This section describes how I searched for the shear strain between [0001] and [1-100] at which the mean nearest-neighbour distance of ZnTe (P6_422) equals 2.6363 Å within 0.0020 Å, with calculations at the PET-OMAD-S level in UPET. Only 0, +2.25, +4.5 and +6.75 % can be used as settings.

I started at 0 %, which gives 2.6650 Å. First run: an extreme setting, and the value is too high. There is nothing further out in that direction, so the search moves the other way. +2.25 % gives 2.6531 Å. A linear estimate from the last two points gives about +5.4 %, so I chose the nearest available setting, +4.5 %. This yields 2.6420 Å. Since the last step did not go far enough, I moved on to +6.75 % and obtained 2.6319 Å. The neighbouring settings +4.5 % and +6.75 % give results on either side of the target of 2.6363 Å, and no setting between them is available. Neither result lies within the tolerance. The closest is +6.75 %, with 2.6319 Å, and a straight line through both results meets the target near +5.8 %.